Electron affinity of films that contain tellurium: locating a target value

Among 10 films that contain tellurium, we look for one with an electron affinity of 3.27 eV, to within 0.04 eV. Candidates are calculated one after another with r2SCAN+rVV10 in VASP. The crystal structures had been relaxed with PBE beforehand.

The table gives the band gap of the candidates, taken from earlier calculations.

| candidate | crystal structure | film | band gap (eV) |
|---|---|---|---|
| PbTe(001) | rock salt | 16.4 Å | 1.15 |
| MgZnTe2(11-20) | P3m1 | 11.2 Å | 2.54 |
| Mg2BeCd2Te5(11-20) | R3m | 6.8 Å | 2.20 |
| BaTe(110) | rock salt | 12.5 Å | 1.51 |
| Pb5TeS4(110) | C2/m | 8.2 Å | 1.39 |
| Zn4TeSe2S(11-20) | P3m1 | 6.1 Å | 2.52 |
| CdTe(10-10) | wurtzite | 16.2 Å | 1.45 |
| GeSnTeSe(11-20) | R3m | 19.1 Å | 0.62 |
| Ge2Sb2Te5(010) | Cm | 12.2 Å | 0.58 |
| Tl2CdSnTe4(100) | I-42m | 13.0 Å | 1.09 |

For films that contain tellurium, earlier results indicate that the electron affinity is mostly smaller where the band gap is larger. The choice of candidates follows this trend.

Zn4TeSe2S(11-20) is calculated first and gives 3.45 eV.

The last result is too high, so the next candidate has a larger band gap: MgZnTe2(11-20), with 2.54 eV. It gives 3.27 eV.

This is the crystal that was looked for. The search took two runs.